# Picking a crystal by its band gap among crystals that contain tin

We search 11 crystals that contain tin for a band gap of 2.91 eV, within 0.09 eV, calculating one candidate after another with PBE+D3(BJ) in CP2K. The atoms sit where a prior PBEsol relaxation put them.

The mean atomic mass of each candidate is already known and listed here.

```
candidate,structure,mean atomic mass (u)
Si2Ge3SnN8,Pm,36
SiGeSn2O8,P2/m,39
Mg2Sn3O8,C2/m,41
GaSn11,Cm,115
Sn3N4,P6_3/m,59
In6Au2Sn,P-3m1,134
Si3SnO8,P2/m,28
Li2Sn2O5,Ccc2,37
Si4SnC5,I-4,29
SnSiO4,P2,35
Si2SnTe8C,P3m1,101
```

The choice follows a trend seen for crystals that contain tin. Earlier results show that a higher mean atomic mass mostly comes with a smaller band gap. The first candidate is Si4SnC5, and its band gap comes out as 1.82 eV. Too low. We move to a lower mean atomic mass and take Si3SnO8, with 28 u, which gives 2.87 eV. The search stops with this crystal, since it is the one we were looking for.